The goal is to find the pressure that brings the density of Ga3AlN4 (P3m1) to 5.56 g/cm³, with a tolerance of 0.02 g/cm³. Each run is a PBEsol calculation in Quantum ESPRESSO. You can only run the calculation at the following settings: 0, 5, 10 and 20 GPa.

Our first run is at 20 GPa. The result is 5.92 g/cm³. So far the value is too high. Since pressure raises the density, the next run uses 10 GPa, which gives 5.69 g/cm³. From a straight line through the last two points, the target should lie near 4.3 GPa. The closest setting we can use is 5 GPa, and there the result is 5.57 g/cm³. We are within the tolerance now, so the search stops here after three runs.